**Locating the pressure at which Hf3Nb3C4 (P3m1) attains a given lattice parameter c**

We sought the pressure at which the lattice parameter c of Hf3Nb3C4 (P3m1) reaches 15.5242 Å to within 0.0200 Å, using MACE-MPA-0 calculations in MACE. Runs are available at 0, 4, 8, 12 and 16 GPa and at no other settings.

An initial calculation at 4 GPa returned 15.7430 Å.

The value obtained so far was too high. Since pressure usually shortens the lattice parameters, the next run used 8 GPa, which gave 15.6629 Å.

A linear estimate based on the last two runs places the target near 14.9 GPa. We therefore calculated at 16 GPa, the closest available setting, and obtained 15.5205 Å.

The result is within the tolerance, and no further runs were needed. In total the search took three runs.